We look for the biaxial strain in the (001) plane at which PbTiO3 (P4mm) has a minimum direct gap of 1.770 eV. A result within 0.020 eV of this counts as a match. All runs use LDA in GPAW. To answer this, we work with a short list of settings: -1, 0, +1 and +2 %. No other settings can be used for the runs.

The first run, at 0 %, gives 1.920 eV.

We are too high so far. A single run does not show which way to go, so a second run at -1 % is needed. It gives 2.153 eV.

The last two runs define a straight line, and that line reaches the target near +0.6 %. The closest setting on offer is +1 %. It gives 1.769 eV.

Because this is within the tolerance, the search is finished after three runs.

The following table gathers the runs we have just walked through, from first to last.

| strain (%) | minimum direct gap (eV) |
|---|---|
| 0 | 1.920 |
| -1 | 2.153 |
| 1 | 1.769 |